**Finding the pressure at which Co8Si3Ge5 (R3) reached a chosen mean nearest-neighbour distance**

Our goal was a mean nearest-neighbour distance of 2.335 Å, within 0.001 Å, for Co8Si3Ge5 (R3). The question was which pressure gave this, and we found out by calculation with PBE in VASP. We could only run calculations at 0, 3, 6 and 9 GPa, so we limited the search to these settings.

We started at 0 GPa and got 2.342 Å.
At this point the value was too high. We knew that pressure usually brings the atoms closer together, so we chose 6 GPa as the next setting, on the side that this pointed to. It gave 2.329 Å.
From the last two points, a straight line gave about 3.2 GPa for the target. The nearest available setting was 3 GPa. It gave 2.335 Å.
This was within the tolerance, so the search stopped here.

Here are all of the runs from this walkthrough, listed in the order they were made.

| pressure (GPa) | mean nearest-neighbour distance (Å) |
|---|---|
| 0 | 2.342 |
| 6 | 2.329 |
| 3 | 2.335 |